**CsBrF (I4/mmm): finding the biaxial strain in the (001) plane that gives the wanted minimum direct gap**

I want to know at which biaxial strain in the (001) plane the minimum direct gap of CsBrF (I4/mmm) reaches 3.835 eV, within 0.006 eV. I answer this with HSE06@PBE calculations in GPAW. The geometries come from an earlier relaxation with PBEsol. The available runs cover -1.5, -0.75, 0, +0.75 and +1.5 % and nothing in between.

The first run, at -0.75 %, gives 3.865 eV. The value is too high. With a single run I cannot tell the direction, so I make a second run at +0.75 %, which gives 3.921 eV. The linear estimate from the last two points is -1.55 %. I take -1.5 % as the nearest available setting. It gives 3.836 eV. That is close enough, so no further runs were needed.